We sought the thickness of a film with (10-10) faces at which the minimum direct gap of CdTe (wurtzite) reaches 1.24 eV, within 0.03 eV, using PW91 calculations in VASP 6.6.1. The structures employed here were taken from earlier relaxations performed with r2SCAN. Runs are available at 4, 7.9, 11.9 and 15.9 Å and at no other settings.

The first run, at 7.9 Å, gives 1.41 eV. Since the first value is above the target and its dependence on the setting is not yet known, a second run at 15.9 Å was made. The result is 1.12 eV. The results at 7.9 Å and 15.9 Å enclose the target. A run at the intermediate setting 11.9 Å gives 1.24 eV. This meets the target within the tolerance, and the search is therefore complete.